Selection among crystals of space group R3m of a crystal with a prescribed band gap

The following question is considered: which of 12 crystals of space group R3m has a band gap of 1.81 eV, within 0.06 eV? The band gap is obtained with HSE03 in the unnamed code, one candidate after another. The geometries had been obtained in advance by relaxation with PBEsol. The table below lists the known mean atomic mass of each candidate.

```
candidate   mean atomic mass (u)
AlGa4As5                      68
Al2AsP                        40
Y2ScAlN4                      38
Al5As3P2                      42
Ga5As3P2                      64
In5As3P2                      86
GaInAs2                       84
Y2ScInN4                      49
AlIn3Sb3As                   101
Ag4As4Se7S                    82
Ga2AsP                        61
Al3InSb3As                    79
```

The choice is guided by a trend seen in earlier results for crystals of space group R3m: among them, a higher mean atomic mass mostly goes with a smaller band gap.

The first candidate is Al3InSb3As, for which a band gap of 1.04 eV is obtained. The value is too low. The next candidate is therefore Y2ScInN4, whose mean atomic mass is lower, at 49 u, and for which 1.62 eV is obtained. This result is too low, so a crystal with a lower mean atomic mass is taken next: Al5As3P2, with a mean atomic mass of 42 u. It gives 1.85 eV. This crystal is therefore the one that was sought, and the search ends.